# Search among crystals of the CsCl type for a prescribed maximum zone-centre phonon frequency without LO shift

Among 14 crystals of the CsCl type, a crystal with a maximum zone-centre phonon frequency without LO shift of 92.07 cm⁻¹, within 8.00 cm⁻¹, was sought. The maximum zone-centre phonon frequency without LO shift was calculated for one candidate at a time with MACE-MPA-0 in MACE. For each candidate, the volume per atom is available from earlier calculations and is given in the following table.

```
candidate  volume per atom (Å³)
YAg                      24.377
ZrPt                     18.997
SrCd                     33.946
CuAg                     15.140
LiPd                     13.468
VRu                      13.564
MgTi                     19.228
TiRh                     15.032
TaCo                     14.332
GaNi                     12.421
NbCu                     15.227
MnRh                     14.152
MnPd                     15.197
ZrCo                     16.285
```

Earlier results for crystals of the CsCl type show that those with a larger volume per atom mostly have a lower maximum zone-centre phonon frequency without LO shift. This trend guided the choice of candidates.

The calculation for MnPd, taken first, yields 183.87 cm⁻¹. To lower the result, a candidate with a larger volume per atom was selected: YAg, with 24.377 Å³. It gives 111.57 cm⁻¹. The value lies above the target. SrCd, whose volume per atom is larger at 33.946 Å³, was calculated next and gives 90.51 cm⁻¹. With this result within the tolerance, the search is complete. It required three runs.